Among 15 crystals that contain selenium, which one comes to a density of 4.986 g/cm³, within 0.200 g/cm³? To find out, r2SCAN calculations are run in the unnamed code, one crystal at a time. For every candidate the mean atomic mass is known in advance. It is given in the table below.

```
candidate,structure,mean atomic mass (u)
MgCd2Se2S,I-4m2,73.19
Ca5SeS4,C2/m,40.76
TlCuSe2,I-42d,106.47
HfGeSe,P4/nmm,110.03
ZrSe2,fluorite,83.06
Sn4TeSe2S5,Cm,76.72
Mg6TeSeS4,P3m1,40.05
Sn4Te2SeS,P4/mmm,105.13
Zn4Te2SeS,P3m1,78.47
Ge2SeS3,C2,53.40
Al2Se2S,Imm2,48.79
Cd3Se2S,P3m1,87.87
TiSe2,P4_2/mnm,68.60
SrMnSeO6,P312,35.28
BaW2Se6,C2/m,108.76
```

The choice is guided by a trend seen earlier for crystals that contain selenium. Those with a higher mean atomic mass mostly show a higher density. The first candidate is SrMnSeO6, with a density of 4.677 g/cm³. The result is too low. We move to a crystal with a higher mean atomic mass, Mg6TeSeS4 (40.05 u), which gives 2.670 g/cm³. The calculation for Mg6TeSeS4 moved away from the target. The mean atomic mass does not decide everything, and the search continues from here. Since the value lies below the target, we take MgCd2Se2S, whose mean atomic mass is higher at 73.19 u. Its result is 4.537 g/cm³. A linear estimate through the last two points gives a mean atomic mass of about 81.16 u. The remaining crystal closest to that is ZrSe2, at 83.06 u. It comes out at 5.799 g/cm³. From the last two results, a straight line meets the target at a mean atomic mass of roughly 76.70 u. Among those left, Sn4TeSe2S5 is nearest with 76.72 u, and its result is 4.905 g/cm³. That matches the target 4.986 g/cm³ within the tolerance, and the search ends after five runs.